## Finding the thickness of a film with (001) faces that gives HfTa2C3 (Immm) a chosen density of states near the Fermi level

The density of states near the Fermi level of HfTa2C3 (Immm) is to be brought to 0.68 states/eV per atom, within 0.02 states/eV per atom, by choosing the thickness of a film with (001) faces. PBE calculations in VASP are used. Calculations are available only at 4.8, 9.6, 14.4 and 19.2 Å.

At 14.4 Å, the first result is 0.29 states/eV per atom.

The value is too low. With only one run, the direction is unclear. A run at 9.6 Å gives 0.36 states/eV per atom.

The step went in the right direction but fell short. At 4.8 Å, further along, the value is 0.67 states/eV per atom.

The result lies within the tolerance. No further runs were needed.